Screening crystals that contain silicon for a target density

The question is which of 9 crystals that contain silicon has a density of 12.9 g/cm³, within 0.2 g/cm³. I calculate the density for one candidate at a time with PET-OMat-S in UPET.

The table lists the known mean atomic mass of each candidate.

```
candidate            mean atomic mass (u)
TiTaSi2 (R-3m)                         71
Li2CdSiSe4 (I-4)                       59
PtIrSiGe (P2_1/m)                     122
Hf2CoNi2PtSi4 (Cm)                     84
Hf3Co4Ni2Si6 (F222)                    70
CdAg2SiTe4 (Ama2)                     108
Ti6CrSiC4 (P-6m2)                      35
PdRuSiGe (P2_1)                        77
Mg4HfSi2SnN8 (P1)                      35
```

Among crystals that contain silicon, a higher mean atomic mass has mostly gone with a higher density in earlier results. I let this guide my choice.

For the first candidate, Ti6CrSiC4, the result is 4.8 g/cm³. The last value is too low. I continue with PtIrSiGe, whose mean atomic mass of 122 u is higher, and get 12.9 g/cm³. This is the crystal sought. The search is complete.